**Matching a wanted effective hole mass within crystals that contain selenium: a computational search**

This search covers 9 crystals that contain selenium and targets an effective hole mass of 0.278 mₑ within 0.010 mₑ. The effective hole mass is calculated for each candidate in turn, with HSE06 in VASP. Earlier calculations provide the following band gaps for the candidates.

| candidate | band gap (eV) |
|---|---|
| MnBe3Se4 (P-43m) | 2.7 |
| Mg5TeSe4 (I4/m) | 2.2 |
| Cu2HgSnSeS3 (Cm) | 0.8 |
| Sr2CaSe3 (P-3m1) | 3.1 |
| BeSe (zinc blende) | 3.5 |
| AlHgSbSe (R3m) | 0.5 |
| HfSe2 (Pca2_1) | 1.5 |
| GaCdSbSe (R3m) | 0.9 |
| Mn3BeSe4 (P-43m) | 2.2 |

In earlier results for crystals that contain selenium, candidates with a larger band gap were mostly those with a larger effective hole mass. This informs which one we try next. Our first calculation, for AlHgSbSe, yields 0.161 mₑ. The result is below the target. Next is HfSe2, with a larger band gap of 1.5 eV, giving 0.273 mₑ. This crystal fits the search, and no further candidates need to be checked.